The mean nearest-neighbour distance of SnSiO4 (Cmmm) depends on the biaxial strain in the (010) plane. We seek the setting that gives 1.8641 Å, within 0.0020 Å, using calculations with rigid-ion Morse in LAMMPS 22 Jul 2025. Only the settings 0, +1, +2 and +3 % may be used for runs. Intermediate values are not accessible.

Starting at 0 %, we obtain 1.8423 Å. As the value found so far is too low and stretching a crystal usually moves its atoms apart, the search continues with +1 %. The result at this setting is 1.8538 Å.

A straight line through the last two runs reaches the target at about +1.9 %. The nearest available setting is +2 %, which gives 1.8647 Å. This lies within the tolerance of the target, and the search ends here after three runs.